## Screening the minimum direct gap of crystals of space group P-4m2

Which of 14 crystals of space group P-4m2 reaches a minimum direct gap of 0.495 eV, to within 0.100 eV? Candidates are calculated in turn with r2SCAN in GPAW. Before these calculations, the geometries were relaxed with PBEsol. Each candidate comes with a known mean atomic mass, listed here.

| candidate | mean atomic mass (u) |
|---|---|
| InBP2 | 46.9 |
| HgCdTe2 | 142.1 |
| YInN2 | 57.9 |
| GaIn2As2P | 80.0 |
| RbCaInP2 | 60.5 |
| GaInN2 | 53.1 |
| ScAlGa2N4 | 33.4 |
| In4AsP3 | 78.4 |
| KLiH2S2 | 18.7 |
| Al2Ga2Sb3P | 73.7 |
| LuTaO4 | 70.0 |
| TiGeO4 | 30.7 |
| B2SbAs | 54.6 |
| AlBP2 | 24.9 |

Earlier results for crystals of space group P-4m2 show that those with a higher mean atomic mass mostly have a smaller minimum direct gap, and this guides the choice of candidates.

GaInN2 comes first and gives 0.701 eV. With the result above the target, the search moves to a higher mean atomic mass and takes YInN2 (57.9 u), which gives 1.853 eV. The step to YInN2 led away from the target, against the rule of thumb, so the mean atomic mass cannot be the whole story. The search carries on. The next candidate, GaIn2As2P, has a higher mean atomic mass of 80.0 u, chosen because the last result was too high. Its result is 0.557 eV. This is the crystal sought, and the search ends.